# The mean nearest-neighbour distance of TaNbN2 (P-6) as a function of biaxial strain in the (0001) plane, and where it meets the target

To see at which biaxial strain in the (0001) plane TaNbN2 (P-6) attains a mean nearest-neighbour distance of 2.0675 Å, within 0.0005 Å, we run a sequence of calculations with MACE-MPA-0 in MACE. We should keep in mind that runs can only be made at the following settings: -1.5, -1, -0.5 and 0 %.

The first calculation is done at -1.5 %. It gives 2.0606 Å. The value so far is too low. Since stretching a crystal usually moves its atoms apart, the next setting should lie on the side this indicates, and so we take -1 %, which gives 2.0640 Å. The straight line through the two most recent results crosses the target close to -0.49 %. So we run at -0.5 %, the nearest setting, and get 2.0674 Å. The result is close enough to the target of 2.0675 Å, and no further runs are needed.